**Matching a target minimum direct gap within a set of crystals that contain molybdenum**

Among 10 crystals that contain molybdenum, we look for one with a minimum direct gap of 1.60 eV, within 0.02 eV, calculating the minimum direct gap with revTPSS in VASP 6.6.1 for one candidate at a time. All structures were taken from an earlier relaxation with PBE+D3(BJ).

We start from the mean atomic mass, known in advance for all candidates:

```
candidate,structure,mean atomic mass (u)
MoSe2,R3m,84.63
Mo2Te3Se,P3m1,108.95
WMoS4,Pm,68.01
Mo2SeS3,P3m1,61.18
MoSeS,P6_3mc,68.99
WMoSeS3,P3m1,75.82
MoSe2,P6_3/mmc,84.63
Mo4Te2Se5S,Pm,88.83
WMo3Se4S4,Pm,76.32
WMoTe2Se2,P3m1,115.49
```

Among crystals that contain molybdenum, a higher mean atomic mass has mostly gone together with a smaller minimum direct gap in earlier results. This trend guides which candidate we try next.

1. The first candidate is WMoTe2Se2, with a minimum direct gap of 1.20 eV.
2. Since the value is too low, the next candidate should have a lower mean atomic mass. We chose MoSe2 (R3m), with 84.63 u, and found 1.55 eV.
3. The last two results, joined by a straight line, suggest a mean atomic mass of about 80.22 u. Among the remaining crystals, WMo3Se4S4 with 76.32 u is closest. Its result is 1.17 eV.
4. WMo3Se4S4 does not follow the rule of thumb: its result lies further from the target, so the mean atomic mass is not the whole story. The search continues. To bring the result up, we pick a crystal with a lower mean atomic mass, namely WMoS4 (68.01 u), and obtain 1.61 eV.

This is within the tolerance of the target value, so this crystal is the one we were looking for, found after four runs.